**Al2GaInO6 (R3): finding the biaxial strain in the (0001) plane that gives a chosen band gap**

We seek the biaxial strain in the (0001) plane at which the band gap of Al2GaInO6 (R3) comes to 2.90 eV, within 0.03 eV. Each run is a calculation with PBE in VASP 6.6.1. Calculations can be run only at the settings -1.6, -0.8, 0, +0.8 and +1.6 %.

The first run, at +0.8 %, gives 2.82 eV. The result lies below the target. A single run cannot reveal the trend, so the next run is at -0.8 %. The value there is 3.07 eV. The last two runs define a straight line. It meets the target at roughly +0.29 %, so the next run is at 0 %. The value is 2.95 eV. No available setting meets the target of 2.90 eV. The two neighbouring settings 0 % and +0.8 % give results on either side of it. Both miss the tolerance. The nearest result is that of 0 %, which gives 2.95 eV. Linear interpolation places the target at about +0.31 %.